Among 11 crystals that contain oxygen, the aim was to find one with a Debye temperature of 520.45 K, within 10.00 K. Each candidate was calculated separately with SevenNet-l3i5 in SevenNet 0.13.0. Earlier calculations had given the volume per atom for each candidate, as shown in the following table.

```
candidate,structure,volume per atom (Å³)
K2NbBiO6,Fm-3m,14.3
CaGaO,P4/nmm,16.2
NaSr2AuO4,P4/mmm,15.5
Ba2TaCoO6,P4/mmm,13.8
Lu2ScAlO6,R3,11.9
HfMnO3,R-3,12.5
Sr2TiGeO6,Fm-3m,11.8
SiGeAs2O,Cc,21.0
Hf2SiGeO8,Immm,10.8
ZnSiO3,R32,9.2
Mg2ZnCdO4,P4/mmm,11.1
```

Among crystals that contain oxygen, a larger volume per atom had mostly come with a lower Debye temperature in earlier results, so this trend was followed when picking candidates.

I started with NaSr2AuO4, which gave 336.22 K.

Because the result was too low, the search turned to a smaller volume per atom. Hf2SiGeO8, with a volume per atom of 10.8 Å³, gave 588.77 K.

The last two results, joined by a straight line, pointed to a volume per atom of about 12.1 Å³. The next candidate was therefore Lu2ScAlO6, with 11.9 Å³, and it gave 471.44 K.

A straight line through the last two results put the target at a volume per atom of about 11.4 Å³. Of the remaining candidates, Mg2ZnCdO4 came closest, with 11.1 Å³, and it gave 528.28 K.

The result was within the tolerance, so this crystal was the one looked for.